Target: a mean nearest-neighbour distance of 2.5597 Å for Zn6CdTe4Se3 (R3m), within 0.0008 Å. The setting to vary is the biaxial strain in the (0001) plane. All runs use PET-MAD-S 1.6 in UPET. The search is limited to 0, +1, +2 and +3 %. Runs cannot be made at any other setting.

The first run is at 0 %. It gives 2.5518 Å. So far the result is too low. Since stretching a crystal usually moves its atoms apart, the search moves to +2 %. That run gives 2.5653 Å. A linear estimate from the last two runs points to about +1.2 %. The closest setting that can be used is +1 %. The result there is 2.5596 Å. This is within the tolerance. The search ends.

The following table gathers every run from the text. Each appears in the order it was made.

| strain (%) | mean nearest-neighbour distance (Å) |
|---|---|
| 0 | 2.5518 |
| 2 | 2.5653 |
| 1 | 2.5596 |